We search 11 crystals of space group R3m for a transverse speed of sound of 4.2 km/s within 0.1 km/s. The transverse speed of sound of each candidate is calculated separately with PBEsol in VASP.

The volume per atom of each candidate is known from earlier calculations. The values are listed below.

| candidate | volume per atom (Å³) |
|---|---|
| GePbTeSe | 27.3 |
| CuTeCN | 22.8 |
| MgGaInSe4 | 25.3 |
| Ga3B2P5 | 16.5 |
| Sn4TeSeS6 | 24.7 |
| MgSe | 26.1 |
| Ga5As4P | 22.1 |
| BaPH | 23.5 |
| CsKPt4Se6 | 27.0 |
| Si3GeSn2N8 | 10.2 |
| AlHgAsSe | 25.5 |

The choice of candidates is guided by earlier results for crystals of space group R3m. In these, the transverse speed of sound is mostly lower when the volume per atom is larger.

For Si3GeSn2N8, the first candidate, the transverse speed of sound is 5.1 km/s. The value lies above the target. The next choice is Ga3B2P5, with a larger volume per atom of 16.5 Å³. It gives 4.2 km/s. This crystal is the one that was sought. Its value matches the target of 4.2 km/s within the tolerance.